We sought, among 11 crystals of four elements, a crystal with an effective hole mass of 2.37 mₑ to within 0.06 mₑ. Candidates were calculated one after another with AM05 using SIESTA. The crystal structures had previously been relaxed with PBEsol. For each candidate, the band gap is already available from earlier calculations and is given in the table below.

| candidate | band gap (eV) |
|---|---|
| Mg2SiGeO6 (Cc) | 3.3 |
| BaHfAl2O6 (Imm2) | 3.8 |
| Al3Ga3As2P4 (Cm) | 1.4 |
| CaHfAl2O6 (Imm2) | 4.1 |
| KYTi2O6 (I-42m) | 2.1 |
| Zn3CdSn2O8 (Pm) | 0.7 |
| SiGeAs2O (Cc) | 0.8 |
| KYCdAs2 (Cmc2_1) | 0.7 |
| YSc4In2N7 (R3m) | 0.7 |
| Al2InSb2As (I-4m2) | 0.5 |
| MgTiIn2S6 (R3) | 0.9 |

For crystals of four elements, earlier results indicate that the effective hole mass is mostly larger where the band gap is larger. The search made use of this relation.

For Zn3CdSn2O8, the first candidate, the calculation yields 1.22 mₑ.

Since the result is too low, Mg2SiGeO6, whose band gap is larger at 3.3 eV, was calculated next, giving 2.34 mₑ.

This crystal thus satisfies the target of 2.37 mₑ within the tolerance and is the one sought.